We are looking for a crystal among 12 films that contain magnesium whose ionisation energy is 4.403 eV to within 0.200 eV. The ionisation energy is calculated for one candidate after another, using r2SCAN in VASP. Before these calculations, the structures had been relaxed with another method, PBE. The following table gives, for each candidate, the band gap found in earlier calculations.

| candidate | crystal structure | film | band gap (eV) |
|---|---|---|---|
| Mg2As2O7(110) | C2/m | 5.2 Å | 3.76 |
| Mg2Sn(111) | – | 12 Å, Mg at the surface | 0.45 |
| MgGeO3(001) | C2/m | 11.9 Å | 3.15 |
| Mg3Zn2O5(110) | I4/mmm | 6.4 Å | 2.62 |
| Sr2MgWO6(100) | I4/m | 8.4 Å | 2.12 |
| MgS(10-10) | P6_3mc | 10.5 Å | 0.76 |
| Mg2TeS(010) | Cm | 10.8 Å | 2.86 |
| CaMgS2(10-10) | R-3m | 6.7 Å | 2.29 |
| MgZn2HgO4(11-20) | P3m1 | 8.4 Å | 1.02 |
| Mg2Pb(111) | antifluorite | 8.0 Å | 0.54 |
| MgTiN2(001) | Pnma | 7.1 Å | 1.88 |
| Mg5Zn2O7(110) | – | 10 Å, Zn at the surface | 1.59 |

Earlier results for films that contain magnesium show that those with a larger band gap mostly have a higher ionisation energy. We used this to guide our choice of candidates. Our first choice is MgGeO3(001), with a calculated ionisation energy of 7.522 eV. We need to bring the value down, so the next crystal should have a smaller band gap. We pick MgS(10-10) (0.76 eV) and get 4.476 eV. This is the crystal we were looking for, so the search ends here after two runs.